**Which of the crystals of three elements has the wanted band gap**

The question is which of 11 crystals of three elements has a band gap of 1.533 eV to within 0.100 eV. The band gap is obtained candidate by candidate from rVV10 calculations in Quantum ESPRESSO. The calculations use crystal structures that had already been relaxed with another method, PBEsol.

For each candidate, the mean atomic mass is known in advance, as the following table shows.

\begin{tabular}{lrr}
\hline
candidate & structure & mean atomic mass (u) \\
\hline
Ba2HfO4 & I4/mmm & 74 \\
CaTiO3 & Amm2 & 27 \\
AuTe2I & Pmma & 145 \\
SnBiF & P-6m2 & 116 \\
Hf5TiN6 & P4/mmm & 85 \\
TiWTe8 & P422 & 125 \\
AlGa2Sb3 & P3m1 & 89 \\
ZnCdTe2 & R3m & 108 \\
Ca2NCl & R-3m & 32 \\
MgCN2 & R-3m & 16 \\
Al2InP3 & I-4m2 & 44 \\
\hline
\end{tabular}

Within crystals of three elements, those with a higher mean atomic mass have in earlier results mostly shown a smaller band gap, so the mean atomic mass serves as a guide when choosing among the candidates.

Beginning with AlGa2Sb3, we find a band gap of 0.191 eV. The result is too low, so we pick Al2InP3, which has a lower mean atomic mass of 44 u. Its calculation gives 1.603 eV. The search is thus finished after two runs, since this crystal is the one we set out to find.